## A crystal with a chosen Debye temperature from among crystals that contain lithium

This search covers 15 crystals that contain lithium and targets a Debye temperature of 167 K within 10 K. The Debye temperature is calculated for each candidate in turn, with PBE in CP2K. The table below gives the known mean atomic mass of every candidate.

\begin{tabular}{lr}
\hline
candidate & mean atomic mass (u) \\
\hline
Li2AlInSe4 (I-4) & 58.9 \\
Li3AuO (Pm-3m) & 46.8 \\
LiGaS2 (R-3m) & 35.2 \\
SrLi3InTe4 (P-43m) & 81.5 \\
LiBr (rock salt) & 43.4 \\
Li3NbS4 (P-43m) & 30.2 \\
SrLi3GaTe4 (P-43m) & 76.5 \\
NaLiTaNbO6 (R3) & 40.0 \\
SrLi3AlTe4 (P-43m) & 71.8 \\
Li3NbTe3S (R3m) & 66.1 \\
Li6BiSb (R-3m) & 46.5 \\
LiCSN (P6\_3mc) & 16.3 \\
LiRePb2O6 (Fm-3m) & 70.4 \\
LiInS2 (P3m1) & 46.5 \\
Li3N (P6/mmm) & 8.7 \\
\hline
\end{tabular}

Among crystals that contain lithium, a higher mean atomic mass has mostly gone with a lower Debye temperature in earlier results. We use this to pick candidates.

1. We start with LiGaS2, which gives 427 K.
2. The value is above the target. The next candidate should have a higher mean atomic mass. LiRePb2O6 has 70.4 u, and it gives 285 K.
3. To bring the value down, the search moves to a higher mean atomic mass and takes SrLi3GaTe4 (76.5 u), which gives 162 K.

With this result the crystal meets the target of 167 K, and we stop after three runs.